The search determines the biaxial strain in the (11-20) plane at which the in-plane stress of Tl8Te2SeC4S (R3m) reaches -1.79 GPa to within 0.20 GPa, using PBEsol calculations in the unnamed plane-wave code. The runs are restricted to -2, -1, +1 and +2 %.

Initially, at +1 %, the value is 0.75 GPa.

The result is too high, and because more stretching needs more tensile stress, the correction points toward -2 %. The run there gives -1.80 GPa. The result matches the target of -1.79 GPa within the tolerance, so the search ends after two runs.